# Reaching a chosen strain normal to the plane in Ga4As3P (Amm2) by adjusting biaxial strain in the (001) plane

We want to find the biaxial strain in the (001) plane at which Ga4As3P (Amm2) attains a strain normal to the plane of -1.355 %, to within 0.300 %. This is done with a series of calculations using r2SCAN in the unnamed plane-wave code. The settings available for the runs are limited to -3, -1.5, +1.5 and +3 %.

We begin at -3 %, where the calculation yields 2.517 %.

The result up to this point is too high. It is known that a crystal that is stretched in a plane usually gets thinner across it, so the setting has to be shifted accordingly, and with +1.5 % the calculation gives -1.290 %. The result is close enough to the target value of -1.355 % to fall within the tolerance, and the search is complete after two runs.